For TiNbC2 (R-3m), we search for the share of C replaced by B that gives a lattice parameter c of 15.3962 Å within 0.0070 Å. The calculations use r2SCAN in VASP. Only the settings 0, 7.14, 12.5 and 25 % are open to calculation.

The search begins at 0 %, where the result is 15.2547 Å. A first result below the target at the outermost setting leaves only one direction open. The search therefore turns to 12.5 % and finds 15.3080 Å. This moves toward the target without reaching it, so the next run lies further on, at 25 %. It gives 15.4005 Å. The value falls within the tolerance, and the search concludes here.